The share of Pt replaced by Ni at which the shear modulus of TiPtGe (half-Heusler) equals 75.1 GPa, to within 1.0 GPa, is found by calculations in the unnamed code with PBEsol. The calculations are restricted to the settings 0, 25, 50, 75 and 100 %.

At 0 %, the first run yields 64.4 GPa. The first run used a setting at one end of the range, and its value was too low. Only settings on one side remain, so the next run uses 50 %. It gives 75.7 GPa. The deviation from the target 75.1 GPa is within the tolerance. The search ends here.